The aim was to find the strain along [0001] under uniaxial stress at which the minimum direct gap of LuF3 (P-3m1) reached 6.918 eV, within 0.008 eV. Calculations with PBE+D3 in CP2K were used. Runs were possible only at -3.6, -2.4, -1.2 and 0 %.

The search started at -1.2 %, which gave 6.972 eV.

Since the result was too high and the direction was not yet known, a run at -2.4 % was added. It returned 6.920 eV. That met the target of 6.918 eV within the tolerance, which closed the search.